At which strain along [010] under uniaxial stress does the volume per atom of MgCu2SiSe2S2 (Fmm2) come to 20.341 Å³, within 0.009 Å³? Runs with r2SCAN in the unnamed plane-wave code were made to find out. Only the settings 0, +1, +2 and +3 % were available for the runs.

At +1 %, the first run gave 20.225 Å³.

The next setting, +2 %, was chosen on the side indicated by the fact that stretching a crystal usually gives it more volume, as the value so far was too low. It gave 20.282 Å³.

A linear estimate from the last two runs put the target at about +3.0 %. The run was made at +3 %, the nearest available, and gave 20.336 Å³.

This was within the tolerance, and the search ended after three runs.